# Setting the density of states near the Fermi level of ZnO (rock salt) by share of Zn replaced by Cd

For ZnO (rock salt), we look for the share of Zn replaced by Cd that brings the density of states near the Fermi level to 0.20 states/eV per atom, to within 0.01 states/eV per atom, using LDA calculations in Quantum ESPRESSO. Runs can be done only at 25, 50, 75 and 100 %, and at no other settings.

At 50 %, the first result is 0.13 states/eV per atom. The result falls short of the target. To see which way to go, a second run at 25 % follows, giving 0.07 states/eV per atom. Drawing a straight line through the last two results puts the target near 79 %. We run the nearest available setting, 75 %, and get 0.20 states/eV per atom. This result is within tolerance, and the search is done.

Here are all the runs from above, in the order they were carried out.

| share replaced (%) | DOS within 0.4 eV of the Fermi level (states/eV per atom) |
|---|---|
| 50 | 0.13 |
| 25 | 0.07 |
| 75 | 0.20 |